Finding the biaxial strain in the (100) plane that gives TiTa (P4/nmm) a target in-plane stress

For TiTa (P4/nmm), the biaxial strain in the (100) plane giving an in-plane stress of 2.9 GPa within 0.5 GPa is sought through PBEsol calculations in SIESTA. Runs are available at -3, -1.5, +1.5 and +3 % and at no intermediate values.

We start at -1.5 % and obtain -2.5 GPa. At this stage the result is too low. It is known that more stretching needs more tensile stress. The search therefore moves to +3 %, which yields 4.6 GPa.

A straight line through the last two runs reaches the target near +1.9 %. The nearest available setting, +1.5 %, gives 2.7 GPa. Since this matches the target of 2.9 GPa within the tolerance, no further runs are needed.